## The biaxial strain in the (001) plane that gives BaSrTi2O6 (P4/mmm) a chosen density

Runs with r2SCAN+D3(BJ) in the unnamed plane-wave code determine the biaxial strain in the (001) plane at which BaSrTi2O6 (P4/mmm) has a density of 5.59 g/cm³, within 0.01 g/cm³. Only the settings -2, -1, 0, +1 and +2 % are available for this search.

The search begins at 0 %, which yields 5.66 g/cm³.
So far the result is too high, and stretching a crystal usually lowers its density. The next run therefore uses +2 % and yields 5.51 g/cm³.
A linear estimate from the last two runs puts the target near +0.9 %. The run at +1 %, the closest setting available, gives 5.59 g/cm³.
With this result inside the tolerance, the search concludes after three runs.